We look for the biaxial strain in the (001) plane at which ZrTaNb2N4 (Pmm2) has a mean nearest-neighbour distance of 2.1884 Å. A deviation of up to 0.0020 Å is accepted. Each run is a PBEsol calculation with VASP. Runs are only possible at -3, -2, -1 and 0 %.

At 0 %, the first calculation gives 2.1928 Å. The last result is too high. The relevant physics is that stretching a crystal usually moves its atoms apart. -2 % lies on the side this suggests. Its result is 2.1717 Å. The runs at -2 % and 0 % lie on either side of the target. A run at -1 %, between them, gives 2.1825 Å. None of the available settings hits the target of 2.1884 Å. It sits between the results for the adjacent settings -1 % and 0 %. Both are outside the tolerance. Of the two, 0 % is closer, with 2.1928 Å. Linear interpolation reaches the target at about -0.4 %.